### Finding a crystal with a given density among crystals that contain sulfur

Question: which of 9 crystals that contain sulfur has a density of 4.45 g/cm³, within 0.08 g/cm³? The density is calculated for one candidate at a time with PET-OMAD-S in UPET 0.3.1.

Candidates with their known mean atomic mass:

```json
[
  {"candidate": "MoPbS4", "structure": "Cmmm", "mean atomic mass (u)": 71.90},
  {"candidate": "ZnGaPS", "structure": "R3m", "mean atomic mass (u)": 49.53},
  {"candidate": "Zn3Cd2S5", "structure": "R3m", "mean atomic mass (u)": 58.13},
  {"candidate": "Zn2CdHg3Se3S3", "structure": "P31m", "mean atomic mass (u)": 98.17},
  {"candidate": "ZnHg2PbS4", "structure": "R3m", "mean atomic mass (u)": 100.25},
  {"candidate": "Zn6Se5S", "structure": "Cm", "mean atomic mass (u)": 68.27},
  {"candidate": "MgIn4CdS8", "structure": "F-43m", "mean atomic mass (u)": 60.89},
  {"candidate": "Au2HgSnSe3S", "structure": "Cm", "mean atomic mass (u)": 122.78},
  {"candidate": "Ge2TeS", "structure": "P4/mmm", "mean atomic mass (u)": 76.23}
]
```

The choice of candidate relies on earlier results for crystals that contain sulfur, in which a higher mean atomic mass mostly came with a higher density. Starting with Zn6Se5S, the density comes out as 5.20 g/cm³. The result is too high. The next candidate is Zn3Cd2S5, with a lower mean atomic mass of 58.13 u. It gives 4.52 g/cm³. This crystal meets the target within tolerance, found after two runs. End of search.